## Dependence of the density of SrRuO3 (I4/mcm) on the biaxial strain in the (100) plane

Calculations with MACE-MPA-0, performed in MACE, are used to find the biaxial strain in the (100) plane at which SrRuO3 (I4/mcm) has a density of 6.34 g/cm³, allowing a deviation of 0.01 g/cm³. Calculations are available only at the settings -2.4, -1.6, -0.8 and 0 %.

A first calculation at 0 % gives a value of 6.26 g/cm³. The value so far is too low. Since stretching a crystal usually lowers its density, the next run used −0.8 %, which gave 6.31 g/cm³. A straight line fitted to the previous two runs crosses the target at about −1.28 %. The next calculation uses the closest available setting, −1.6 %, and yields 6.35 g/cm³. That result is within the tolerance, and the search is complete after three runs.